The aim is a density of 6.626 g/cm³ for Si3Ge3N8 (R-3m), within 0.080 g/cm³, by changing the share of Si replaced by Sn. Each setting was calculated with PET-OMAD-S, using UPET. Keep in mind that we can only run the calculations at 0, 33.3, 66.7 and 100 %, so the answer has to be one of those settings.

I started at 100 %, which gives 7.032 g/cm³. Starting at an extreme setting has a useful consequence here: the value was too high, so every remaining candidate lies on the same side. The next run used 33.3 % and returned 6.040 g/cm³.

The last two points, joined by a straight line, hit the target at about 73 %. The nearest setting to that is 66.7 %, which comes out at 6.598 g/cm³. That is within the tolerance, so the search stops here.

The table below collects all of these runs, in the sequence in which they were carried out.

| share replaced (%) | density (g/cm³) |
|---|---|
| 100 | 7.032 |
| 33.3 | 6.040 |
| 66.7 | 6.598 |